This search varies the pressure for GaCo (CsCl type) until its density of states near the Fermi level comes within 0.004 states/eV per atom of 0.655 states/eV per atom. Each run uses PBEsol in the unnamed code. Runs are possible only at 0, 5, 10, 15 and 20 GPa.

Starting at 0 GPa, the calculation returns 0.705 states/eV per atom. The first run sits at an end of the available range, and its value is too high. This leaves settings on one side only. The next run uses 10 GPa and gives 0.657 states/eV per atom. This lies within the tolerance, so the search ends after two runs.